### A target minimum direct gap among crystals that contain silver

Task: find, among 12 crystals that contain silver, a crystal whose minimum direct gap is 3.23 eV (tolerance 0.07 eV). Method: r2SCAN, program: unnamed code, one candidate per run. Previous calculations provide the volume per atom of all candidates. They are collected in the following table.

```
candidate    structure  volume per atom (Å³)
ScAgO2            R-3m                 13.78
Ag2H6SeSO10         P1                 11.63
Ag2SnSeS2       Cmc2_1                 25.61
Ag3AsO4            R3c                 14.46
K2Ag2SiGeO6         C2                 14.49
ScAgS2            P3m1                 20.88
Ag3PS4           I-42m                 21.71
BaTiAg2S4         I222                 24.17
KAg2AsO4         I-42m                 15.29
Ag2SnTe3        Cmc2_1                 33.67
BaZrAg2Te4        Cmm2                 35.23
AgNbO3            C2/m                 16.06
```

The choice is guided by earlier results for crystals that contain silver: in these, a larger volume per atom mostly comes with a smaller minimum direct gap.

We start with BaZrAg2Te4. The result is 1.77 eV.

Since the value is below the target, we move to a smaller volume per atom and take Ag3PS4, whose volume per atom is 21.71 Å³. The result is 1.72 eV.

The result for Ag3PS4 moved away from the target, against the rule of thumb. The volume per atom is therefore not all that counts. The search continues. Since the value is below the target, we move to a smaller volume per atom and take ScAgO2, whose volume per atom is 13.78 Å³. The result is 3.26 eV.

The result is within the tolerance, so this is the crystal that was looked for.